This page tracks a search: what pressure brings the density of Co2Si (P6_3/mmc) to 8.090 g/cm³, to within 0.020 g/cm³? The calculations use PET-OMAD-S in UPET 0.3.1. Only 0, 4, 8 and 16 GPa are available as settings for the runs.

We start at 16 GPa and get 8.332 g/cm³. With the value too high, we turn to 8 GPa, because pressure raises the density. This run gives 8.098 g/cm³. That is close enough to the target of 8.090 g/cm³, and the search ends.